The question here is the biaxial strain in the plane normal to [111] at which the band gap of KF (rock salt) comes to 6.07 eV, within 0.01 eV. It is answered by calculations with PBEsol in the unnamed code. Calculations can be done at -2.08, -1.25, -0.83, -0.42, 0, +0.42, +0.83, +1.25, +1.67, +2.08 and +2.5 % and at no other setting.

At +0.83 %, the first run gives 6.10 eV. Too high as it stands, the result leaves the direction open, so a second run is made at -0.83 %, giving 6.19 eV. By a linear estimate from the last two runs, the target lies at about +1.38 %. The next run is at +1.25 %, the nearest available setting, and gives 6.07 eV. This agrees with 6.07 eV to within the tolerance, and the search is complete.